The mean nearest-neighbour distance of Nb2AsP (Imm2) should come to 2.5411 Å, within 0.0010 Å. The biaxial strain in the (001) plane that achieves this is sought with PBEsol in VASP. Runs are possible only at -2.25, -1.5, -0.75 and 0 %.

Starting at −1.5 % yields 2.5269 Å.

Because stretching a crystal usually moves its atoms apart, a value that is too low calls for a move toward 0 %. There the result is 2.5413 Å.

Here the search ends, since the result is within the tolerance.

Exactly 2.5411 Å lies at about −0.021 %, interpolating between runs.